## Search among crystals that contain aluminium by band gap

Calculations with G0W0@PBE in VASP are made, candidate by candidate, to find which of 12 crystals that contain aluminium reaches a band gap of 1.959 eV within 0.100 eV. The crystal structures had been relaxed beforehand with PBE.

The table below lists the known mean atomic mass of each candidate.

```
candidate          mean atomic mass (u)
Al3BN4 (P3m1)                     18.47
GaAlN2 (R-3m)                     31.18
AlGa2N3 (P-3m1)                   34.74
LaYAl2O6 (P4/mmm)                 37.78
ScAl3N4 (Pm)                      22.74
YAlGaN3 (Imm2)                    37.94
Al2GaInO6 (Cm)                    33.45
AlIn3O6 (R3)                      46.74
ScAl2In3N6 (P31m)                 43.95
LiAlS2 (P3m1)                     24.51
AlGaIn2P4 (P-4m2)                 56.28
Al2Ga2As3P (Fmm2)                 56.14
```

Among crystals that contain aluminium, a higher mean atomic mass has mostly gone with a smaller band gap in earlier results. The choice of candidate is guided by this. A value of 3.377 eV is calculated for the first candidate, GaAlN2. A higher mean atomic mass is sought because the last value is too high. The candidate ScAl2In3N6 (43.95 u) is taken and gives 1.921 eV. With 1.921 eV, ScAl2In3N6 meets the target of 1.959 eV after two runs.